## Finding a crystal with a chosen Debye temperature among crystals of space group I-4m2

The task is to pick, from 12 crystals of space group I-4m2, a crystal whose Debye temperature is 197.0 K, give or take 10.0 K. Each candidate is calculated in turn with PBEsol, using VASP.

For each candidate, the mean atomic mass is already available. The table below lists it.

```
candidate,mean atomic mass (u)
Si5Sn,43.19
MgHg2S3,86.94
SiGe,50.36
AlB2Sb3,68.98
SiGeSn2O8,38.84
MgHg2SeS2,94.76
BeCd2Te2Se,94.67
CsGaF4,46.44
Zn2HgSe2S,86.89
MnTe,91.27
HfBN2Cl,50.55
Si2Ge,42.93
```

When we choose among the candidates, a pattern from earlier results helps. In crystals of space group I-4m2, those with a higher mean atomic mass mostly have a lower Debye temperature.

We start with SiGe, whose Debye temperature comes out as 449.9 K. To bring the value down, a crystal with a higher mean atomic mass is needed. MnTe, with a mean atomic mass of 91.27 u, gives 144.8 K. Joining the last two results with a straight line points to a mean atomic mass near 84.27 u. We choose Zn2HgSe2S, whose mean atomic mass of 86.89 u is closest, and get 227.6 K. From a straight line through the two most recent results, we aim for a mean atomic mass of about 88.51 u. The nearest candidate left is MgHg2S3, at 86.94 u, and the calculation gives 192.4 K. This matches the target of 197.0 K, so this crystal is the one we were looking for. The search took four runs.